Finding the biaxial strain in the (100) plane that gives LiFeS2O8 (C2/m) a chosen density

This search looks for the biaxial strain in the (100) plane that gives LiFeS2O8 (C2/m) a density of 3.142 g/cm³. The tolerance is 0.008 g/cm³. Each run uses PBEsol in Quantum ESPRESSO. The search is limited to -1.5, -0.75, 0, +0.75 and +1.5 %. Runs cannot be made at any other setting.

The opening run uses +0.75 %. It yields 3.024 g/cm³. The value so far is too low. It is known that stretching a crystal usually lowers its density. The next setting is therefore 0 %. It gives 3.066 g/cm³. A linear estimate from the last two runs points to about -1.36 %. The closest setting that can be used is -1.5 %. The result there is 3.143 g/cm³. This lies within the tolerance. The search took three runs.